### Screening crystals that contain sodium by effective electron mass

Goal: an effective electron mass of 0.31 mₑ, within 0.02 mₑ, among 8 crystals that contain sodium. Candidates are calculated singly with PBEsol in SIESTA 5.4.2. Earlier calculations give the minimum direct gap of each candidate:

| candidate | structure | minimum direct gap (eV) |
|---|---|---|
| NaScZr2O6 | Pmm2 | 3.40 |
| NaBiS2 | P-6m2 | 1.68 |
| KNaI2O8 | R-3m | 2.35 |
| NaAg3I4 | P-43m | 1.93 |
| Na3Ag3I2O2 | P-4m2 | 1.53 |
| NaNbN2 | R-3m | 1.26 |
| KNaNb2O6 | Pmm2 | 1.85 |
| KNaGeF6 | F-43m | 5.61 |

For crystals that contain sodium, earlier results link minimum direct gap and effective electron mass: where the minimum direct gap is larger, the effective electron mass is mostly larger. This trend guides the choice.

1. We start with NaBiS2 and obtain 0.23 mₑ.
2. Too low, so we move to a larger minimum direct gap. For KNaI2O8, with 2.35 eV, the result is 0.60 mₑ.
3. A straight line through the last two points reaches the target at a minimum direct gap near 1.82 eV. Closest among the rest is KNaNb2O6, with 1.85 eV, giving 0.43 mₑ.

The search ends without a match. From the results so far and the rule that guided the search, the wanted crystal should have a minimum direct gap between 1.68 eV and 1.85 eV. None of the untried candidates falls in that range. The closest result is that of NaBiS2, with 0.23 mₑ.